# A wanted elastic constant C12 among crystals of the CsCl type

We calculate the elastic constant C12 of 10 crystals of the CsCl type one after another, with PBEsol in GPAW, until one lands within 5 GPa of 151 GPa.

Each candidate already has a calculated volume per atom. The values are these:

| candidate | volume per atom (Å³) |
|---|---|
| SrTl | 32.44 |
| NaAg | 21.26 |
| InSn | 25.91 |
| ZnIr | 13.39 |
| CsBr | 38.31 |
| NiSn | 15.64 |
| AlIn | 21.33 |
| AgBr | 21.35 |
| SrCd | 31.49 |
| NaZn | 22.18 |

The choice follows a trend seen in earlier results for crystals of the CsCl type. Those with a larger volume per atom mostly have a lower elastic constant C12.

The first candidate is AgBr, with an elastic constant C12 of 37 GPa. That is too low, so the next candidate has a smaller volume per atom: ZnIr, at 13.39 Å³. It gives 208 GPa. By a straight line through the last two results, the target lies near a volume per atom of 16.04 Å³. Closest among those left is NiSn with 15.64 Å³, and it gives 112 GPa. After three runs, no candidate remains in the expected range. Judging by the results and the rule behind the search, the wanted crystal should have a volume per atom between 13.39 Å³ and 15.64 Å³. No untried crystal lies there. The closest result comes from NiSn, with 112 GPa.